## Volume per atom of ZrSe2 (CdI2 type) as a function of biaxial strain in the (0001) plane

At which biaxial strain in the (0001) plane does ZrSe2 (CdI2 type) have a volume per atom of 26.14 Å³, within 0.06 Å³? To be answered by PET-MAD-S 1.6+D3(BJ) calculations in UPET 0.3.1. Runs are available only at 0, +1, +2 and +3 %.

First run at 0 % gives 25.38 Å³. The result is too low, and stretching a crystal usually gives it more volume. That points to +1 %, which was run next and gives 25.77 Å³. Estimate by straight line: +1.9 %. Next run at +2 %: 26.16 Å³. The result is close enough to 26.14 Å³. Search ends.